**Searching tantalum vacancies for a target defect formation energy**

Using VASP 6.6.1 with r2SCAN+D3(BJ), we calculate the defect formation energy of 12 tantalum vacancies, one at a time, looking for a value of 3.2 eV within 0.2 eV.

The table below lists the outward shift of the neighbours of every candidate, taken from earlier calculations.

```
candidate   crystal structure                                               defect  mean outward shift of neighbours (Å)
Ta2Mo2Se7S               P3m1  Ta vacancy (next to 3 S and 3 Se), cell of 35 atoms                                 0.555
Ta2WMoS8                 Pmm2           Ta vacancy (site 1 of 2), cell of 23 atoms                                 0.045
HfTaSe4                 P-3m1                         Ta vacancy, cell of 23 atoms                                -0.030
TaWSe2S2                P-6m2                         Ta vacancy, cell of 23 atoms                                 0.057
TaWSe4                  P-3m1                         Ta vacancy, cell of 35 atoms                                -0.046
HfTaTe4                 P-3m1                         Ta vacancy, cell of 23 atoms                                -0.056
TaWSe3S                  P3m1                         Ta vacancy, cell of 23 atoms                                 0.020
TaSe2                P6_3/mmc           Ta vacancy (site 1 of 2), cell of 35 atoms                                -0.083
TiTa2MoS8                Pmm2           Ta vacancy (site 2 of 2), cell of 23 atoms                                 0.051
Ta2Se                  P4/nmm           Ta vacancy (8-fold site), cell of 23 atoms                                -0.047
TaMoTeS3                 P3m1                         Ta vacancy, cell of 23 atoms                                 0.063
TaSnSe4                  P2/m                         Ta vacancy, cell of 23 atoms                                 0.206
```

For tantalum vacancies, previous calculations suggest that the outward shift of the neighbours and the defect formation energy tend to rise together. We choose the next candidate on that basis. For the Ta vacancy in Ta2Se, the first candidate, the calculated defect formation energy is 1.0 eV. Since the value is too low, we try the Ta vacancy in TaMoTeS3, whose outward shift of the neighbours is larger at 0.063 Å. The result is 5.8 eV. A straight line through the last two results puts the target at an outward shift of the neighbours of about 0.003 Å. Of the remaining candidates, the Ta vacancy in TaWSe3S comes nearest (0.020 Å), and it gives 4.0 eV. The last two results, joined by a straight line, point to an outward shift of the neighbours near 0.001 Å. We therefore try the Ta vacancy in HfTaSe4 (-0.030 Å), the nearest remaining candidate, and obtain 3.2 eV. That is within the tolerance, so the search ends here after four runs.